We look for a formation energy of −0.25 eV/atom, within 0.05 eV/atom, among 13 crystals of space group R3m that contain carbon. One crystal is calculated at a time. The method is PBEsol, and the program is VASP 6.6.1.

For reference, the table gives the volume per atom of all candidates. The numbers are from earlier calculations.

```
candidate,volume per atom (Å³)
HfMoCN,10.87
TaWSiC,13.33
TiVWC2,10.91
HfWCN,10.89
Si7PbC8,11.20
NbGaGeC,16.11
TaAlSiC,13.03
HfVWC2,11.80
ZrVWC2,12.00
Si4C,15.69
Nb4C3,12.21
TiCrSiC,11.58
BaCO3,14.94
```

Among crystals of space group R3m that contain carbon, a larger volume per atom usually goes with a higher formation energy. The search uses this to pick the next candidate.

The first crystal tried is TiVWC2, with a formation energy of −0.52 eV/atom.

The last result is too low. A larger volume per atom should help, so TiCrSiC (11.58 Å³) is calculated. It gives −0.46 eV/atom.

A straight line through the last two results puts the target at a volume per atom of about 13.93 Å³. Of the crystals left, TaWSiC comes nearest, with 13.33 Å³. It gives −0.18 eV/atom.

The last two results, joined by a straight line, suggest a volume per atom of about 12.89 Å³. TaAlSiC is nearest among those left, at 13.03 Å³. It gives −0.24 eV/atom.

The result is within the tolerance of the target. This crystal is the answer, found after four runs.